# Setting the mean nearest-neighbour distance of Al6GaN7 (R3m) by adjusting the pressure

Here the goal is a mean nearest-neighbour distance of 1.869 Å for Al6GaN7 (R3m), within 0.003 Å, and the setting to vary is pressure. All runs use PBE+D3 in CP2K. Settings other than 0, 5, 10 and 20 GPa could not be run, so only those values are covered.

First try: 0 GPa, which gives 1.898 Å. The value so far is too high. Since pressure usually brings the atoms closer together, the next setting to try is 5 GPa, which gave 1.883 Å. The last two results, joined by a straight line, hit the target at roughly 9.7 GPa. So next is 10 GPa, giving 1.869 Å. Close enough: the result is within tolerance, and three runs were needed in total.